We search for the thickness of a film with (100) faces that brings the density of states near the Fermi level of OsB2 (Pmmn) to 0.339 states/eV per atom, within 0.009 states/eV per atom, using PBE calculations in GPAW 26.7.0. The available settings are limited to 4.3, 5.8, 7.2 and 8.7 Å.

We start at 7.2 Å and obtain 0.293 states/eV per atom. This is too low, and one run does not show which way to go. A second run at 4.3 Å gives 0.430 states/eV per atom. Between 4.3 Å and 7.2 Å the target is crossed, so 5.8 Å comes next and yields 0.337 states/eV per atom. With the target of 0.339 states/eV per atom met within tolerance, no further run is needed. The search took three runs.